On the strain along [001] under uniaxial stress at which InP (zinc blende) attains a prescribed transverse strain

The question is at which strain along [001] under uniaxial stress the transverse strain of InP (zinc blende) reaches -0.974 %, to within 0.100 %. Calculations with Quantum ESPRESSO at the PBEsol level are used to answer it. Calculations are, however, available only at -3, -1.5, +1.5 and +3 %, so the answer must be drawn from these settings alone.

Starting at +1.5 %, one obtains -0.531 %.

Because a crystal that is stretched in one direction usually shrinks across it, a value that is too high indicates which side of the range to explore. The next run, at +3 %, yields -1.038 %.

The search ends at +3 %, which gives -1.038 % and thus meets the target of -0.974 %. It required two runs.

Interpolation indicates that exactly -0.974 % lies at about +2.81 %.